At which biaxial strain in the (001) plane does the in-plane stress of SrS (rock salt) reach −1.2 GPa, within 0.2 GPa? Calculations with PBEsol in Quantum ESPRESSO answer this. Only the settings -1.5, -0.75, +0.75 and +1.5 % are available for runs.

The search starts at −1.5 %, with a result of −2.3 GPa. Here the value is too low, and more stretching needs more tensile stress. This points to +0.75 % as the next setting, which yields 1.0 GPa. Drawing a straight line through the two latest points puts the target at roughly −0.75 %. At −0.75 %, the nearest available setting, the result is −1.1 GPa. The result lies within the tolerance, and the search stops here.